**Searching crystals that contain hafnium for a target density**

To find a crystal among 11 crystals that contain hafnium with a density of 8.13 g/cm³ to within 0.20 g/cm³, sequential r2SCAN calculations were carried out in the unnamed plane-wave code.

The following table contains the mean atomic mass of all candidates, which was known in advance.

```
candidate     structure  mean atomic mass (u)
ZrHf3Mo2N6           R3                 75.22
ZrHfTiN3           C2/m                 59.93
ZrHf3C4           Pm-3m                 84.34
Mg2HfTiO6            R3                 37.10
HfSi2O6            C222                 36.74
Hf4BiAsP2         P-6m2                132.48
HfTi2NiSi4           Pm                 55.66
HfTiWC3            P3m1                 74.37
ZrHfCd2O6         Fm-3m                 59.05
Zr2HfTiSi3Ge         Pm                 70.71
HfTaN            P4/nmm                124.48
```

Candidates were chosen according to earlier findings for crystals that contain hafnium, in which a higher mean atomic mass mostly accompanied a higher density.

The search started with Mg2HfTiO6 and obtained 5.69 g/cm³.

This result was too low, so a crystal with a higher mean atomic mass was taken next: ZrHfTiN3, with 59.93 u, gave 8.95 g/cm³.

From a straight line through the two latest results, the target was expected near a mean atomic mass of 54.19 u. We therefore calculated HfTi2NiSi4, with 55.66 u, and obtained 6.08 g/cm³.

The result fell short of the target, so a candidate with a higher mean atomic mass was calculated next. For ZrHfCd2O6, with 59.05 u, the result was 7.19 g/cm³.

The search terminated after four runs without identifying the wanted crystal. Its mean atomic mass was constrained by the results and the guiding rule to lie between 59.05 u and 59.93 u, yet the untried candidates all lay outside this range. The result closest to it was 8.95 g/cm³, obtained for ZrHfTiN3.